At which biaxial strain in the (001) plane does the density of RuTe2 (Pa-3) reach 8.72 g/cm³, within 0.03 g/cm³? We answer this with PET-OMat-S calculations in UPET 0.3.1. The accessible settings are restricted to 0, +1, +2 and +3 %.

At +1 %, the result is 8.67 g/cm³.

Because stretching a crystal usually lowers its density, a value that is too low points to 0 %. It gives 8.80 g/cm³. Settings 0 % and +1 % are neighbours whose results enclose the target of 8.72 g/cm³. Neither is within tolerance, so no setting qualifies. The closest result, 8.67 g/cm³, comes from +1 %. A linear estimate places the target at about +0.6 %.